Suppose we need a crystal with a transverse speed of sound of 5.158 km/s, within 0.100 km/s, and we have 12 elemental crystals to choose from. The transverse speed of sound is calculated with PBEsol in the unnamed code, one candidate at a time. We can draw on earlier calculations here, since they give the mean nearest-neighbour distance of every candidate. The table that follows summarizes them.

\begin{tabular}{lr}
\hline
candidate & mean nearest-neighbour distance (Å) \\
\hline
Sc (fcc) & 3.22 \\
Si (Ia-3) & 2.34 \\
Si (I4\_1/amd) & 2.49 \\
Ti (P6/mmm) & 2.67 \\
Si (P6\_3/mmc) & 2.35 \\
Si (R-3) & 2.36 \\
Au (P6\_3/mmc) & 2.87 \\
Ru (hcp) & 2.63 \\
Tc (fcc) & 2.71 \\
Co (fcc) & 2.45 \\
Al (hcp) & 2.84 \\
La (P6\_3/mmc) & 3.62 \\
\hline
\end{tabular}

A helpful pattern comes from earlier results for elemental crystals: when the mean nearest-neighbour distance is larger, the transverse speed of sound is mostly lower. We use this to decide where to look.

To get started, we calculate Co and obtain 3.552 km/s. To bring the value up toward the target, we pick a crystal with a smaller mean nearest-neighbour distance, namely Si (P6_3/mmc) with 2.35 Å. It yields 5.098 km/s. With this result we have found the crystal we were after, and no further calculations are needed. In total, the search for 5.158 km/s took two runs.